Using UPET and PET-OMat-S, we look for the biaxial strain in the (0001) plane at which the calculated mean nearest-neighbour distance of Ge3Sn (P3m1) equals 2.565 Å, allowing a deviation of 0.001 Å. Keep in mind that runs are available only at -0.8, 0, +0.8 and +1.6 %, so the answer has to be one of these values.

A first run at +1.6 % gives a value of 2.573 Å. Since the value is too high and stretching a crystal usually moves its atoms apart, there is no need to test settings on the other side. The next run, at 0 %, produces 2.556 Å. The linear estimate based on the last two runs is about +0.85 %. Since +0.8 % is the nearest setting we have, we run there and find 2.565 Å. This meets the target of 2.565 Å within the tolerance, and the search is complete.